## Search over biaxial strain in the (001) plane for a target density in Ta3N5 (Cmcm)

Using PBE in VASP 6.6.1, the biaxial strain in the (001) plane is varied until the density of Ta3N5 (Cmcm) lies within 0.02 g/cm³ of 10.04 g/cm³. The available settings were limited to -3.6, -2.4, -1.2 and 0 %.

At 0 %, the first run yields 9.77 g/cm³.

It is known that stretching a crystal usually lowers its density. With the current value too low, this points to −1.2 %, and the result there is 9.91 g/cm³.

According to a straight line through the two latest runs, the target should be met near −2.3 %. The nearest setting, −2.4 %, gives 10.05 g/cm³.

With this value inside the tolerance, the search stops after three runs.